Searching among crystals that contain selenium for a target band gap

The question in this part is which of 11 crystals that contain selenium has a band gap of 1.58 eV, within 0.07 eV, where the band gap is calculated for one candidate at a time with B3PW91 in PySCF. The crystal structures used here had already been relaxed with PBE before these calculations were carried out. The table below lists the known mean atomic mass of all the candidates.

| candidate | structure | mean atomic mass (u) |
|---|---|---|
| Cd2TeSe | P-4m2 | 107.85 |
| Zn2TeSe | P-4m2 | 84.33 |
| SnPbSeS | R3m | 109.24 |
| InSbSe2 | P3m1 | 98.63 |
| Pb2SeS | P4/mmm | 131.36 |
| Hg3Te2Se | P3m1 | 155.99 |
| ZrSe2 | P4_2/nmc | 83.06 |
| Pb2SeS | Pmmn | 131.36 |
| Sc2GeSe4 | I-4m2 | 68.35 |
| Pb4SeS3 | Pm-3m | 125.49 |
| HgCdSe2 | P3m1 | 117.74 |

The choice of candidates was guided by earlier results for crystals that contain selenium, which show that those with a higher mean atomic mass mostly have a smaller band gap.

Starting with HgCdSe2, the band gap comes out as 0.00 eV. The result is too low, which points to a lower mean atomic mass. The next candidate is therefore ZrSe2, with a mean atomic mass of 83.06 u, and it gives 1.55 eV. This meets the target of 1.58 eV within the tolerance, so the search ends with this crystal after two runs.